Here we look for a biaxial strain in the (0001) plane that brings the density of Sc2Ge2Te5 (P-3m1) to 6.14 g/cm³. The tolerance is 0.02 g/cm³. The runs use LDA in CP2K. Pick from -2.4, -1.2, 0, +1.2 and +2.4 %. Those are the only settings we can run.

At +2.4 %, the first run gives 5.76 g/cm³.
The last value was too low. Since stretching a crystal usually lowers its density, the right move is toward +1.2 %. The result there is 5.85 g/cm³.
A straight line through the last two points meets the target at roughly -2.7 %. So we try -2.4 % next. The result is 6.13 g/cm³.
The search ends here, after three runs, since this result meets the target within the tolerance.